At which strain along [100] under uniaxial stress does the minimum direct gap of AlGa2SbAs2 (Imm2) equal 0.813 eV, within 0.005 eV? Calculations with r2SCAN in VASP 6.6.1 settle it. Settings are fixed in advance. They are 0, +0.75, +1.5 and +2.25 %, and runs are possible at these only.

The search starts at +1.5 %. The result is 0.780 eV.

That is too low. The direction is not yet known. A second run goes at +0.75 %. It gives 0.814 eV. This lies within the tolerance. The search took two runs.